Screening of crystals of space group Cm for a given mean nearest-neighbour distance

We screen 12 crystals of space group Cm for a mean nearest-neighbour distance of 3.027 Å, with a tolerance of 0.020 Å. Each calculation uses PBE+D3(BJ) in VASP and treats a single candidate. For guidance, the known mean atomic mass of each candidate appears below.

| candidate | mean atomic mass (u) |
|---|---|
| Sc4Te3Se3 | 80 |
| In2BiSbTe6 | 133 |
| ZrPdWS6 | 64 |
| W4TeSe7 | 118 |
| ReMo3Se2S6 | 69 |
| GeSnSe2S2 | 69 |
| WMoTe3S | 116 |
| GeSnBi4Te8 | 146 |
| As4SeS5 | 54 |
| TaNbO4 | 56 |
| W2Mo2Se5S3 | 88 |
| Hf4TeSe3S4 | 101 |

Previous results on crystals of space group Cm indicate that the mean nearest-neighbour distance is mostly larger where the mean atomic mass is higher. The search relies on this trend.

As4SeS5 is calculated first. The result is 2.403 Å. Since the value is below the target, we try In2BiSbTe6, with a higher mean atomic mass of 133 u. This gives 2.983 Å. The last two results define a straight line. It meets the target at a mean atomic mass of roughly 139 u. We take GeSnBi4Te8 (146 u), the nearest candidate left, and obtain 3.031 Å. The target, 3.027 Å, is thus met by this crystal. In total the search took three runs.